### Finding the strain along [111] under uniaxial stress that gives BP (zinc blende) a chosen uniaxial stress

We want the strain along [111] under uniaxial stress that brings the uniaxial stress of BP (zinc blende) to 2.4 GPa. A deviation of up to 0.3 GPa is accepted. The runs use PET-OMAD-S, in UPET 0.3.1. Bear in mind that the runs are limited to -1, -0.5, +0.5 and +1 %.

We start at +1 %. The result is 3.4 GPa. The result so far is too high. Physics gives a guide here: more stretching needs more tensile stress. Following it, we choose -0.5 % and obtain -1.9 GPa. From the last two runs, a linear estimate gives roughly +0.72 %. The closest setting we can use is +0.5 %. There the value is 1.7 GPa. Here no setting is good enough. The target, 2.4 GPa, lies between the results for +0.5 % and +1 %, which are neighbours. Both are outside the tolerance. Of the two, +0.5 % comes closest with 1.7 GPa. Interpolating linearly, the target would be reached at about +0.71 %.